**Target volume per atom of NiPd2RuSi4 (Pm): determination of the strain along [010] under uniaxial stress**

At which strain along [010] under uniaxial stress does the volume per atom of NiPd2RuSi4 (Pm) reach 13.618 Å³, within 0.005 Å³? Calculations with PET-MAD-S 1.6 in UPET answer this. The accessible settings are limited to -1, -0.5, 0, +0.5 and +1 %.

At 0 %, the first result is 13.672 Å³.

The value so far is too high. Since stretching a crystal usually gives it more volume, the next setting is -0.5 %, which gives 13.644 Å³.

A linear estimate from the last two runs puts the target near -0.96 %. The closest setting available is -1 %, which gives 13.617 Å³.

This meets the target within the tolerance, and no further runs are needed.

Below, the same runs appear in the order in which they were carried out.

```
strain (%)	volume per atom (Å³)
0	13.672
-0.5	13.644
-1	13.617
```